Task: find the biaxial strain in the (0001) plane at which the volume per atom of SrCaO2 (R-3m) reaches 15.412 Å³, within 0.040 Å³. Calculations use r2SCAN in VASP. The search is confined to -2, -1, 0, +1 and +2 %, since runs are possible at these settings only.

Starting at 0 %, the result is 15.546 Å³.

Status: the value is too high. It is known that stretching a crystal usually gives it more volume. Setting -1 % lies on the side this indicates, and its result is 15.332 Å³.

Outcome: no setting found. The results for the neighbouring settings -1 % and 0 % enclose the target, 15.412 Å³, but each lies outside the tolerance. Of the two, -1 % comes closest with 15.332 Å³, and interpolating linearly gives the target at roughly -0.6 %.